# Search over pressure for the wanted density of states near the Fermi level of InNi2Sb (P2_1)

The question for InNi2Sb (P2_1) is at which pressure its density of states near the Fermi level reaches 0.438 states/eV per atom, within 0.004 states/eV per atom. We are answering it with LDA calculations in CP2K. The available settings are 0, 3, 6, 9 and 12 GPa, and nothing in between can be run.

Starting from 0 GPa, we get 0.488 states/eV per atom. A value that is too high from the very end of the range narrows things down to one side. Our next run therefore used 6 GPa, and it returned 0.426 states/eV per atom.

The results at 0 GPa and 6 GPa bracket the target, so we tried 3 GPa in the middle ground and got 0.437 states/eV per atom. This meets the target of 0.438 states/eV per atom within the tolerance, and the search is finished.